Picking a crystal from the crystals of four elements by its band gap

I am searching 12 crystals of four elements for a band gap of 1.378 eV, within 0.200 eV, calculating one candidate at a time with HSEsol in VASP 6.6.1. All geometries come from an earlier relaxation with PBE.

Candidates with their mean atomic mass, known in advance:

| candidate | mean atomic mass (u) |
|---|---|
| SrLuCuS3 (Cmcm) | 70.39 |
| NaLaHf2O6 (Cmmm) | 61.49 |
| Li2TaNbO6 (R3) | 38.37 |
| SrSc2HfO6 (P4/mmm) | 45.20 |
| CaMgGeSe3 (P-6) | 62.32 |
| ZrTi2Pb3O9 (P4/mmm) | 63.50 |
| Mg2ZrHfO6 (R3) | 41.43 |
| SrHgPI (Pmm2) | 111.52 |
| Sr3Ti2SnO9 (P-3m1) | 41.42 |
| Si4Ge6SnPb (C2) | 72.84 |
| ScGaBN3 (P3m1) | 27.92 |
| Al3SbAsP (Cm) | 51.43 |

Among crystals of four elements, a higher mean atomic mass has mostly gone with a smaller band gap in earlier results, so I let that guide the choice.

1. First run: SrSc2HfO6, with a band gap of 2.761 eV.
2. Above target. Next candidate: CaMgGeSe3, mean atomic mass 62.32 u, which is higher. It gives 0.000 eV.
3. The linear estimate from the last two results is a mean atomic mass of about 53.78 u. The closest remaining candidate is Al3SbAsP, at 51.43 u, which gives 1.514 eV.

Al3SbAsP comes out at 1.514 eV, which meets the target of 1.378 eV.